# Screening crystals of three elements for a target density of states near the Fermi level

I am looking for a crystal among 10 crystals of three elements whose density of states near the Fermi level is 0.415 states/eV per atom, give or take 0.020 states/eV per atom. Each candidate is calculated separately with vdW-DF-cx in SIESTA. I did not relax the structures in this step. They had been relaxed with rev-vdW-DF2 beforehand. The mean atomic mass of each candidate is known in advance, as listed here.

| candidate | mean atomic mass (u) |
|---|---|
| ReWTe4 (P-6m2) | 147 |
| B3SbN4 (Pm) | 26 |
| NbMoTe4 (P-6m2) | 117 |
| ZnGeSb2 (P-4m2) | 95 |
| ScBN2 (C2/m) | 21 |
| TiBrO (Pmmn) | 48 |
| TaWS4 (P-6m2) | 82 |
| CrMoTe4 (P-6m2) | 110 |
| Ti2SeS3 (P3m1) | 45 |
| Ga2Ge2Te5 (P-3m1) | 103 |

Among crystals of three elements, a higher mean atomic mass has mostly gone with a higher density of states near the Fermi level in earlier results, so I chose the next candidate on that basis.

The first candidate is TaWS4, with a density of states near the Fermi level of 0.391 states/eV per atom. The value lies below the target, which points to a higher mean atomic mass. The next candidate is ZnGeSb2, with 95 u, and it yields 0.416 states/eV per atom. This crystal meets the criterion, so I stopped after two runs.